Here's the question: at which pressure does the lattice parameter b of Co3PdPt2O6 (C2/m) reach 8.2821 Å, to within 0.0100 Å? We answer it with r2SCAN calculations in VASP. Our options for the calculation are 0, 4, 8 and 16 GPa. Any answer has to be one of these.

We start at 0 GPa and get 8.4820 Å. We are too high at this point. The physics helps here: pressure usually shortens the lattice parameters. So we move to 8 GPa, and that gives 8.3766 Å. Drawing a straight line through these two points, the target falls at roughly 15.2 GPa. We go to 16 GPa, the closest setting we can use, and get 8.2853 Å. Close enough to 8.2821 Å, and the search ends after three runs.